### Target mean nearest-neighbour distance of WP2 (C2/m): scan over shear strain between [010] and [001]

Calculations with PBE in CP2K 2026.2 were used to find the shear strain between [010] and [001] giving WP2 (C2/m) a mean nearest-neighbour distance of 2.388 Å, within 0.001 Å. No runs were possible between or beyond the listed settings, which were 0, +2.25, +4.5 and +6.75 %.

The first run, at 0 %, gave 2.397 Å.

After the first run at an extreme setting gave a value that was too high, the search was limited to settings on one side. The result for +4.5 % was 2.393 Å.

The direction was right but the step too short. The next run, at +6.75 %, gave 2.387 Å.

This was within the tolerance, and the search ended after three runs.